The formation energy of crystals that contain aluminium and the choice of a candidate

The search is for a crystal among 10 crystals that contain aluminium whose formation energy is -0.3026 eV/atom, within 0.0500 eV/atom. Candidates are calculated one at a time with PBEsol in VASP 6.6.1. The mean atomic mass of each candidate is already known and is listed below.

<table>
<tr><th>candidate</th><th>mean atomic mass (u)</th></tr>
<tr><td>TaCrAlC (P6_3mc)</td><td>68.0</td></tr>
<tr><td>LuAl3 (Cu3Au type)</td><td>64.0</td></tr>
<tr><td>Al4In2As5P (Pm)</td><td>61.9</td></tr>
<tr><td>AlGa5As6 (Pmm2)</td><td>68.8</td></tr>
<tr><td>Al2InSb2As (P3m1)</td><td>81.2</td></tr>
<tr><td>AlGaIn3As5 (R3m)</td><td>81.6</td></tr>
<tr><td>La3AlFe2O9 (Cmmm)</td><td>46.6</td></tr>
<tr><td>Al2In4Sb3As3 (Pmm2)</td><td>91.9</td></tr>
<tr><td>Sc2Al2InN5 (Immm)</td><td>32.9</td></tr>
<tr><td>ScAl3B2N6 (P1)</td><td>19.3</td></tr>
</table>

The choice of candidates rests on earlier results for crystals that contain aluminium: in these, a higher mean atomic mass usually comes with a higher formation energy.

The calculation for the first candidate, AlGaIn3As5, yields -0.2412 eV/atom. The value exceeds the target, so the search moves to a lower mean atomic mass, taking AlGa5As6 (68.8 u). Its result is -0.3340 eV/atom. The result agrees with -0.3026 eV/atom within the tolerance, which identifies this crystal as the one sought.